For GdCo3B2 (P6/mmm) we are looking for the strain along [0001] under uniaxial stress that gives a density of states near the Fermi level of 0.327 states/eV per atom, with a tolerance of 0.002 states/eV per atom. The calculations use r2SCAN in VASP 6.6.1. These calculations use structures that were relaxed with a different method, PBEsol. Keep in mind that runs are possible only at -3, -1.5, 0 and +1.5 %, and at no other setting.

We begin at 0 %, which gives 0.397 states/eV per atom. The value is above the target, and one point doesn't show us the direction. A second run at -1.5 % gives 0.335 states/eV per atom. That step went the right way but not far enough, so we go on to -3 %. It gives 0.323 states/eV per atom. The settings -3 % and -1.5 % are next to each other, and the target of 0.327 states/eV per atom falls between their results. Neither is close enough. The better of the two is -3 %, giving 0.323 states/eV per atom. If we join the two results with a straight line, it reaches the target at about -2.5 %.